Using WC in GPAW, the effective hole mass is calculated for candidates from 12 crystals that contain zinc in turn until one lies within 0.010 mₑ of 0.236 mₑ. Earlier calculations provide the minimum direct gap of all candidates. They are collected in the table below.

| candidate | structure | minimum direct gap (eV) |
|---|---|---|
| CdZnS2 | P6_3mc | 1.25 |
| Zn3SeS2 | I-4m2 | 1.68 |
| ZnGeP2 | I-42d | 1.25 |
| ZnGaInTe4 | I-4 | 0.94 |
| MgZnCdS3 | P3m1 | 1.60 |
| ZnBeS2 | P3m1 | 3.12 |
| ZnAlInTe2S2 | C2 | 0.94 |
| ZnAl2S4 | spinel | 2.39 |
| Zn3CdSe2S2 | P3m1 | 0.70 |
| ZnSnP2 | I-42d | 0.78 |
| ZnSiP2 | I-42d | 1.17 |
| Zn3CdSe3S | R3m | 1.07 |

For crystals that contain zinc, earlier results link a larger minimum direct gap with a larger effective hole mass in most cases. Candidates are picked on that basis. ZnBeS2 is calculated first and gives 0.544 mₑ. The result is too high, so the next candidate has a smaller minimum direct gap: MgZnCdS3, at 1.60 eV. It gives 0.462 mₑ. The value exceeds the target, so the search moves to a smaller minimum direct gap. ZnSnP2, at 0.78 eV, gives 0.141 mₑ. Joining the two most recent results by a straight line indicates a minimum direct gap of about 1.02 eV. Among those left, Zn3CdSe3S (1.07 eV) lies nearest and gives 0.240 mₑ. This is within the tolerance. The search ends after four runs with this crystal.